Which of 9 crystals that contain phosphorus has a band gap of 1.012 eV, to within 0.100 eV, is determined by calculating one candidate after another with HSE06 in Quantum ESPRESSO. All calculations were performed on structures previously relaxed with r2SCAN.

Known values of the mean atomic mass are collected for every candidate in the table below.

\begin{tabular}{lr}
\hline
candidate & mean atomic mass (u) \\
\hline
HgP4 (P2\_1/c) & 64.9 \\
Ba2AuP (Heusler) & 125.7 \\
K3PCl6 (Fm-3m) & 36.1 \\
K5PS4Cl2 (Amm2) & 35.5 \\
Mg3P2 (P-3m1) & 27.0 \\
AlP (wurtzite) & 29.0 \\
CdP4 (P2\_1/c) & 47.3 \\
KCdP (P4/nmm) & 60.8 \\
CaZn2P2 (P-3m1) & 46.6 \\
\hline
\end{tabular}

The choice of the next candidate was guided by earlier results for crystals that contain phosphorus, according to which the band gap mostly falls as the mean atomic mass rises.

The calculation for HgP4, chosen as the first candidate, gives 1.247 eV.

This result is too high, so a crystal with a higher mean atomic mass is taken next: Ba2AuP, with a mean atomic mass of 125.7 u. It gives 0.996 eV.

As this value lies within the tolerance of the target, the search among the crystals was concluded with this candidate.